# Screening crystals of space group P-4m2 that contain arsenic for a target minimum direct gap

The aim of this numerical experiment is to find, among 8 crystals of space group P-4m2 that contain arsenic, one whose minimum direct gap is 1.2 eV within 0.1 eV. The minimum direct gap is calculated with rSCAN in GPAW 26.7.0, one candidate at a time. The geometries entering the calculations had been obtained earlier by relaxation with PBEsol. To guide the search, we use the mean atomic mass, which is known for each candidate and is shown below.

| candidate | mean atomic mass (u) |
|---|---|
| Al2AsP | 39.96 |
| Ga2AsP | 61.34 |
| AlInAs2 | 72.91 |
| GaInAs2 | 83.60 |
| Al4AsP3 | 34.47 |
| Al4Bi3As | 101.22 |
| In2AsP | 83.88 |
| Al4Sb3As | 68.52 |

Among crystals of space group P-4m2 that contain arsenic, a higher mean atomic mass has in earlier results mostly gone together with a smaller minimum direct gap. The search uses this to decide which candidate to try.

The search starts with Al4Bi3As, whose minimum direct gap is calculated to be 0.4 eV. This is too low, so the next candidate should have a lower mean atomic mass. We choose AlInAs2, whose mean atomic mass is 72.91 u, and obtain 1.2 eV. With 1.2 eV, AlInAs2 satisfies the target of 1.2 eV, and the search ends after two runs.